The search covers 9 crystals of space group P1 that contain arsenic, with a target band gap of 0.30 eV and a tolerance of 0.06 eV. Calculations are made with r2SCAN in the unnamed code, one candidate at a time.

For each candidate, the formation energy from previous calculations is shown in the table below.

<table>
<tr><th>candidate</th><th>formation energy (eV/atom)</th></tr>
<tr><td>AlIn5SbAs3PN</td><td>−0.28</td></tr>
<tr><td>Mg2GeSnAs3P</td><td>−0.39</td></tr>
<tr><td>Al3Ga3As4P2</td><td>−0.57</td></tr>
<tr><td>AlGa5Sb2As4</td><td>−0.38</td></tr>
<tr><td>AlGa10InAs2P10</td><td>−0.34</td></tr>
<tr><td>Mg2GeSnAsP3</td><td>−0.40</td></tr>
<tr><td>ZnCdSn2As2P2</td><td>−0.22</td></tr>
<tr><td>Al5Ga2InSb4As4</td><td>−0.19</td></tr>
<tr><td>Cd2SiGeAs3P</td><td>−0.19</td></tr>
</table>

Earlier results for crystals of space group P1 that contain arsenic show that those with a higher formation energy mostly have a smaller band gap. This is used to guide the choice of candidates. For Mg2GeSnAs3P, the first candidate, the band gap comes out as 1.31 eV. The result is too high. Al5Ga2InSb4As4, whose formation energy is higher at −0.19 eV/atom, follows and gives 0.32 eV. This crystal is therefore the one that was sought, and the search ends.